We looked for a crystal among 14 crystals that contain nitrogen whose density is 4.97 g/cm³, within 0.30 g/cm³, calculating one candidate at a time using r2SCAN+rVV10 in VASP 6.6.1. For each candidate the mean atomic mass is already known. It is listed here.

| candidate | mean atomic mass (u) |
|---|---|
| Ge3Sn3N8 (R3) | 49 |
| HfSiN2 (P4/mmm) | 59 |
| InBN2 (P-62m) | 38 |
| HfMoN2 (Pmm2) | 76 |
| Y3Sc2In3N8 (Cm) | 51 |
| GaP2N3 (Cmcm) | 29 |
| YAlIn2N4 (P2/m) | 50 |
| InAlN2 (P3m1) | 42 |
| YScGaN3 (Imm2) | 41 |
| W2N (R-3m) | 127 |
| InBN2 (Aem2) | 38 |
| HfNbCN (P3m1) | 74 |
| Sc3Al2InN6 (C2) | 32 |
| TiBrN (Pmmn) | 47 |

Earlier data on crystals that contain nitrogen point the way here. Those with a higher mean atomic mass mostly show a higher density.

The first candidate is HfSiN2, whose density comes out at 8.86 g/cm³.

Since the value is too high, the next candidate should have a lower mean atomic mass. That is Sc3Al2InN6, at 32 u, and it yields 5.08 g/cm³.

So this is the crystal we were after, and no further candidates need checking.